Below, 13 crystals that contain gallium are examined one at a time until one has a band gap within 0.100 eV of 0.678 eV. Each band gap is calculated with r2SCAN+D3(BJ) in VASP 6.6.1. For each candidate, the mean nearest-neighbour distance from earlier calculations is as follows.

```
candidate	mean nearest-neighbour distance (Å)
GaInO3 (Cmc2_1)	1.9166
AlGaInSb3 (P3m1)	2.6770
Ga4Te2SeS (P3m1)	2.4793
GaSeBr7 (Pc)	2.3391
GaIn2Se2S2 (P3m1)	2.4834
Ga4Te3Se (P3m1)	2.5208
GaB3N4 (Imm2)	1.5010
GaSb3Te2Se4 (Cm)	2.7288
Ga2Tl2TeSe3 (P3m1)	2.6125
Ga6Se5S (Cm)	2.4174
Al2GaInP4 (P3m1)	2.3776
GaAlN2 (Cmmm)	1.8845
GaBSb2 (R3m)	2.3780
```

The choice is guided by what earlier results show for crystals that contain gallium: where the mean nearest-neighbour distance is larger, the band gap is mostly smaller.

Starting with AlGaInSb3, we obtain 0.248 eV. Too low. Moving to a smaller mean nearest-neighbour distance, the search takes Ga4Te3Se, at 2.5208 Å, which returns 0.727 eV. This crystal is the one the search was for. It took two runs to find it.